**Worked exercise: setting the lattice parameter c of Ga2InP3 (R3) through the pressure**

Task: find the pressure that gave Ga2InP3 (R3) a lattice parameter c of 19.87 Å, to within 0.02 Å. The calculations were done with GFN1-xTB in tblite 0.8.0. Only 0, 1.5, 3 and 4.5 GPa were open to calculation, so the answer had to be chosen from among these values.

Starting at 4.5 GPa, we found 19.66 Å. At this stage the value was too low. It is known that pressure usually shortens the lattice parameters. The search therefore continued with 1.5 GPa, and the result was 19.87 Å. The result was close enough to 19.87 Å, within the tolerance, and the search stopped here.